At what pressure does MoSnS4 (Imma) reach a volume per atom of 21.71 Å³, to within 0.05 Å³? To find out, we run WC calculations in SIESTA at several settings. You can choose from 0, 0.5, 1 and 1.5 GPa. Other settings cannot be run.

The first run, at 0 GPa, gives 22.39 Å³. So far the value is too high, and pressure lowers the volume per atom. That points to 1 GPa as the next setting, and it gives 21.71 Å³. That is close enough to 21.71 Å³, and the search ends after two runs.